Which of 9 crystals of space group P2_1/c has a band gap of 3.74 eV, to within 0.20 eV? Each candidate is calculated in turn with HSE06@PBE in GPAW 26.7.0. The geometries come from an earlier relaxation with PBEsol. For each candidate, the mean atomic mass is known in advance:

\begin{tabular}{lr}
\hline
candidate & mean atomic mass (u) \\
\hline
NbSbO4 & 46 \\
Cd3TeO6 & 56 \\
RbTlBr4 & 102 \\
BaGa2As2 & 85 \\
LiLa2TaO6 & 56 \\
HfSiO4 & 45 \\
RbInBr4 & 87 \\
KHSO4 & 19 \\
ZrHfO4 & 56 \\
\hline
\end{tabular}

In earlier results for crystals of space group P2_1/c, those with a higher mean atomic mass have mostly had a smaller band gap. This trend, which holds for crystals of space group P2_1/c, is used to guide the choice. First, Cd3TeO6 is calculated: 2.22 eV. Since this lies below the target, the next candidate is HfSiO4, with a lower mean atomic mass of 45 u. It gives 5.00 eV. A straight line through the last two results puts the target at a mean atomic mass of about 50 u. Of the candidates left, NbSbO4 comes nearest (46 u), and it gives 3.45 eV. Search closed after three runs. On the evidence gathered, the wanted mean atomic mass should lie between 45 u and 46 u. None of the candidates not yet calculated falls in that window. Of those calculated, NbSbO4 came nearest, at 3.45 eV.